The question here is at which biaxial strain in the (010) plane the density of V2WMoS8 (Pmm2) reaches 5.08 g/cm³, within 0.02 g/cm³. Calculations with PBE+D3(BJ) in VASP 6.6.1 are used to answer it. Calculations are available only at the following settings: -3, -1.5, 0, +1.5 and +3 %.

The first run, at 0 %, gives 5.24 g/cm³. The value so far is too high. Since stretching a crystal usually lowers its density, the next setting to try is +3 %, which gives 5.01 g/cm³.

The last two runs, joined by a straight line, suggest about +2.1 %. We therefore try +1.5 %, the nearest available setting, which gives 5.13 g/cm³. Between +1.5 % and +3 % the result passes through 5.08 g/cm³, but no available setting lies close enough to it. The best we can offer is +1.5 %, which gives 5.13 g/cm³. If the results change linearly between the two settings, the target would be met at about +2.1 %.